Goal: a density of 9.441 g/cm³ for TaNbTl2O6 (P4/mmm), within 0.005 g/cm³, by choosing the strain along [110] under uniaxial stress. Method: MACE-MPA-0+D3(BJ), run in MACE. Only the settings 0, +1, +2 and +3 % are open to us.

The starting point is +2 %. There the value is 9.476 g/cm³.

So far the value is too high. We know that stretching a crystal usually lowers its density. The search therefore moves to +3 %. The result is 9.442 g/cm³.

This meets the target within the tolerance. The search took two runs.